Ionisation energy across films that contain zinc: progress toward a match

We have been working through 13 films that contain zinc to find one with an ionisation energy of 7.799 eV, within 0.090 eV, by calculating the ionisation energy of each candidate in turn with PBEsol in the unnamed code.

Earlier calculations have already given the band gap for every candidate, and these values are collected in the following table.

```
candidate           crystal structure                    film  band gap (eV)
K4ZnP2(11-20)                    R-3m                   8.4 Å            0.4
MgZn2Te3(100)                    Imm2                   6.5 Å            1.7
MgZn2Hg2Te5(100)                I-4m2                   4.5 Å            1.5
Zn2CuAs2O8(001)                   P-1                   6.3 Å            0.8
Zn2Cd3Se2S3(11-20)                R3m                   4.0 Å            2.2
MgZn4Se4S(11-20)                  R3m                   4.0 Å            2.5
MgZn4O5(110)                   I4/mmm                   6.4 Å            1.1
Zn3Hg2SeS4(11-20)                   –  8 Å, Se at the surface            1.5
ZnMoO4(001)                      P2/c                   4.9 Å            3.2
ZnGaAgSe3(010)                     Cm                   8.0 Å            1.5
TaZn2N3(100)                   Cmc2_1                  14.6 Å            2.1
HgZnTe2(11-20)                    R3m                   6.7 Å            1.1
MgZnO2(11-20)                     R3m                   4.8 Å            2.0
```

Earlier results for films that contain zinc show that those with a larger band gap mostly also have a higher ionisation energy, and this was used to guide the choice of candidates.

We began with MgZn4Se4S(11-20) and obtained an ionisation energy of 5.911 eV. Since the value lay below the target, the next candidate was ZnMoO4(001), which has a larger band gap of 3.2 eV, and its calculation returned 7.837 eV. That matches the target of 7.799 eV, and the search was complete.